Which biaxial strain in the (0001) plane gives GaIn3Se3S (P3m1) the volume per atom we want?

Here the task is to tune the biaxial strain in the (0001) plane until the volume per atom of GaIn3Se3S (P3m1) is 26.28 Å³, within 0.10 Å³. The runs are done with PBE+D3(BJ) in the unnamed code. The available runs cover -3, -1.5, 0, +1.5 and +3 %, and no other settings.

The calculation at +3 % comes out at 28.22 Å³.
The current value is too high. We know that stretching a crystal usually gives it more volume. That points to 0 % as the next setting, and it gives 27.31 Å³.
A linear estimate based on the last two runs points to about -3.4 %. We take the nearest available setting, -3 %, which gives 26.23 Å³.
That is close enough to the target of 26.28 Å³, and we stop after three runs.